The question for GaAs (zinc blende) is at which strain along [110] under uniaxial stress its volume per atom reaches 24.32 Å³, within 0.03 Å³. We answer it with PBE calculations in VASP 6.6.1. Runs exist for 0, +1.5, +3 and +4.5 % and for no other settings, so the question has to be answered on this grid.

The search begins at 0 %, where the value is 23.73 Å³. Our current result is too low. We know from physics that stretching a crystal usually gives it more volume. This points to +3 % as the next setting, and the calculation gives 24.14 Å³. From a straight line through the two latest points, the target should lie near +4.3 %. The closest setting available, +4.5 %, yields 24.33 Å³. This agrees with the target within the tolerance, which concludes the search.

For reference, the runs described in this section are gathered below, listed in the order in which they were performed.

```
strain (%)  volume per atom (Å³)
0                          23.73
3                          24.14
4.5                        24.33
```